### Search over strain along [111] under uniaxial stress for a target mean nearest-neighbour distance in BP (zinc blende)

We have been determining, by calculation with PET-OMat-S in UPET 0.3.1, which strain along [111] under uniaxial stress gives BP (zinc blende) a mean nearest-neighbour distance of 1.955 Å to within 0.004 Å. The calculations could only be carried out at -1.5, 0, +1.5 and +3 %, so the answer has to be read from these settings.

At +1.5 %, the first calculation returned 1.972 Å. Since stretching a crystal usually moves its atoms apart, and the value found so far was too high, the search shifted to 0 %, where the result was 1.968 Å. Because the last step was too short, we took the next one further in the same direction, to -1.5 %, and obtained 1.947 Å. The search ended without a setting that meets the tolerance. The target of 1.955 Å lies between the results for the neighbouring settings -1.5 % and 0 %, but neither comes close enough, and the nearer of the two is -1.5 % with 1.947 Å. A straight line between the two results reaches the target at about -0.9 %.